The task is to find, among 9 films that contain cobalt, a crystal with a maximum atomic spin moment of 3.966 μB, give or take 0.090 μB. Calculations with PBEsol, carried out in SIESTA, are made for one candidate after another. The mean nearest-neighbour distance of every candidate is already known from earlier calculations, as the following table shows.

\begin{tabular}{lrrr}
\hline
candidate & crystal structure & film & mean nearest-neighbour distance (Å) \\
\hline
Mn2CoO3(110) & – & 9 Å, Co at the surface & 2.03 \\
Fe2Co(100) & Fmmm & 5.6 Å & 2.33 \\
CoNiCu2(110) & Pmmm & 4.1 Å & 2.35 \\
CoNiPt2(110) & – & 8 Å, Ni at the surface & 2.55 \\
CoCu2(001) & I4/mmm & 22.0 Å & 2.45 \\
Co3Ni2Cu3(111) & – & 8 Å, Co at the surface & 2.44 \\
FeCoNi(11-20) & P3m1 & 3.7 Å & 2.32 \\
HfGaCo2(110) & – & 9 Å, Ga at the surface & 2.54 \\
AlCoCu(110) & half-Heusler & 7.7 Å & 2.36 \\
\hline
\end{tabular}

In earlier results for films that contain cobalt, a larger mean nearest-neighbour distance has mostly been accompanied by a smaller maximum atomic spin moment. We use this trend to decide which of the candidates to examine.

For the first candidate, HfGaCo2(110), the maximum atomic spin moment is found to be 0.766 μB. Since the value lies below the target, we turn to a crystal with a smaller mean nearest-neighbour distance, namely Mn2CoO3(110) with 2.03 Å, and obtain 4.215 μB. Since the value lies above the target, we turn to a crystal with a larger mean nearest-neighbour distance, namely FeCoNi(11-20) with 2.32 Å, and obtain 2.961 μB. At this point the search comes to an end without finding the crystal it was after. Both the guiding rule and the earlier results indicate a mean nearest-neighbour distance between 2.03 Å and 2.32 Å, but among the candidates not yet tried there is none whose mean nearest-neighbour distance lies between these bounds. The closest of the computed values was that of Mn2CoO3(110), namely 4.215 μB.